# Finding the share of S replaced by Se that gives WS2 (single layer) a target lattice parameter a

I searched for the share of S replaced by Se that gives WS2 (single layer) a lattice parameter a of 3.291 Å, accepting a deviation of 0.004 Å. All runs used GFN1-xTB with tblite. Calculations can only be run at the following settings: 0, 16.7, 66.7, 83.3 and 100 %.

At 0 %, the calculation gives 3.208 Å. An extreme setting was used first, and the value it produced is too low. The remaining options are all on one side, so the next run is at 66.7 %, with the result 3.260 Å. Still short of the target, though moving the right way. A run further along, at 83.3 %, gave 3.276 Å. Drawing a straight line through the two most recent points puts the target near 99 %, so the next run is at 100 %, the closest setting available, and it yields 3.292 Å. This agrees with 3.291 Å within the tolerance, so no further runs are needed.